Among 10 crystals of space group I4/m that contain oxygen, one with an effective electron mass of 0.27 mₑ is sought. The tolerance is 0.04 mₑ. Candidates are calculated one after another with PBE in Quantum ESPRESSO 7.5.

The following table gives the minimum direct gap of each candidate. The values come from earlier calculations.

```
candidate  minimum direct gap (eV)
Sr2YSbO6                      3.75
BaZrO3                        3.43
BaTiO3                        2.72
Sr2ZrSnO6                     3.88
Sr2HfSnO6                     3.92
TiSnPb2O6                     2.24
BaSnO3                        1.47
Sr2TaGaO6                     4.13
Sr2SnPbO6                     0.72
Sr2TiSnO6                     2.84
```

Within crystals of space group I4/m that contain oxygen, the effective electron mass is mostly larger where the minimum direct gap is larger. This rule from earlier results directs the search.

Candidate 1 is Sr2YSbO6, with an effective electron mass of 0.41 mₑ. The target is lower than this. A smaller minimum direct gap is needed. BaZrO3, with 3.43 eV, yields 1.43 mₑ. The result for BaZrO3 departs from the expected trend. The minimum direct gap does not account for everything. Further candidates follow. With the result too high, the next pick was TiSnPb2O6, whose minimum direct gap was smaller at 2.24 eV. It gave 0.37 mₑ. The value is above the target. The next candidate should have a smaller minimum direct gap. BaSnO3 has 1.47 eV, and it gives 0.37 mₑ. The result is too high. So the search turns to a smaller minimum direct gap. The choice is Sr2SnPbO6, at 0.72 eV. Its result is 0.26 mₑ. This value is close enough to the target. No further crystal is checked.